Screening crystals of space group P3m1 for a chosen minimum direct gap

We now ask which of 8 crystals of space group P3m1 has a minimum direct gap of 2.929 eV, within 0.090 eV, calculating the minimum direct gap for one candidate at a time with vdW-DF-cx in Quantum ESPRESSO. The crystal structures used here had been relaxed beforehand with rev-vdW-DF2. The mean atomic mass of each candidate is known beforehand and is listed below.

```
candidate	mean atomic mass (u)
W4Te7Se	142.29
Ca3SnI8	104.51
InBiS2	96.98
PbBi2Sb2Te7	146.82
SnBi2Sb2Te7	139.45
Ca3SnBr8	73.18
Mo4Te7Se	113.00
Ca3SnCl8	43.55
```

Among crystals of space group P3m1, a higher mean atomic mass has mostly gone together with a smaller minimum direct gap in earlier results. We use this trend to decide which candidate to try next.

Our first choice is InBiS2, for which we obtain 1.675 eV. Since the value is too low, the search turns to a lower mean atomic mass, choosing Ca3SnCl8 (43.55 u). It gives 2.942 eV. The result lies close enough to the target of 2.929 eV, and this crystal is therefore the one sought.